For CoNiIrSi6 (I4mm), find the pressure that gives a density of 6.760 g/cm³, to within 0.020 g/cm³. You compute each setting with PBE in Quantum ESPRESSO. Only the settings 0, 3, 6 and 12 GPa are available for runs.

Run one uses 0 GPa and returns 6.347 g/cm³. The current value is too low. From physics we know that pressure raises the density, so 6 GPa is the sensible next choice. It yields 6.569 g/cm³. A straight line through the two latest points meets the target at roughly 11.2 GPa. At 12 GPa, the nearest setting, the result is 6.769 g/cm³. With this result the search is complete.